Calculations with PBEsol in VASP are used to locate the biaxial strain in the (001) plane at which La2AlRuO6 (I4/m) has a mean nearest-neighbour distance of 2.0086 Å, within 0.0005 Å. Calculations are available only at -1, -0.5, 0, +0.5 and +1 %.

A first calculation at 0 % yields 2.0154 Å. So far the value is too high. It is known that stretching a crystal usually moves its atoms apart. The next run accordingly used -0.5 % and obtained 2.0123 Å. A straight line through the previous two results crosses the target at about -1.10 %. Taking the nearest available setting, -1 %, yields 2.0084 Å. This lies within the tolerance, and the search ends after three runs.

The table that follows gives each run from the preceding description in chronological order.

```
strain (%),mean nearest-neighbour distance (Å)
0,2.0154
-0.5,2.0123
-1,2.0084
```